# Data on HgPbO3 (R32): volume per atom versus biaxial strain in the (0001) plane

At which biaxial strain in the (0001) plane does the volume per atom of HgPbO3 (R32) come to 15.15 Å³, within 0.03 Å³? The question was answered with PBE calculations carried out in VASP 6.6.1. Runs are available at -2, -1, 0, +1 and +2 % and at no other settings, which means the setting in question can only be one of these.

The search begins at +1 %, where the result is 15.41 Å³. It is known that stretching a crystal usually gives it more volume. With the current value too high, this pointed the search toward 0 %, and the run there gave 15.28 Å³. Drawing a straight line through the two most recent points puts the target at roughly -1.0 %, and the run at -1 %, the nearest available setting, yields 15.15 Å³. Since the value is within the tolerance, the search ends at this run, having used three runs in total.

The following table gathers these runs, ordered as they were performed.

| strain (%) | volume per atom (Å³) |
|---|---|
| 1 | 15.41 |
| 0 | 15.28 |
| -1 | 15.15 |